### The biaxial strain in the (001) plane required for a given volume per atom of Sc3Ga2InN6 (Cm)

The question considered here is at which biaxial strain in the (001) plane the volume per atom of Sc3Ga2InN6 (Cm) reaches 10.77 Å³, to within 0.02 Å³. It is answered by calculations with PBEsol in the unnamed plane-wave code. Only the settings -1.5, -0.75, 0, +0.75 and +1.5 % are accessible to calculation.

Starting at 0 %, one obtains 10.80 Å³. At this stage the result is too high. It is known that stretching a crystal usually gives it more volume, and the search therefore moves to −0.75 %, where the value is 10.72 Å³. Although the target of 10.77 Å³ is enclosed by the results for −0.75 % and 0 %, two neighbouring settings, both miss the tolerance. The best available setting is therefore 0 %, with 10.80 Å³. By linear interpolation, the target would be reached at about −0.28 %.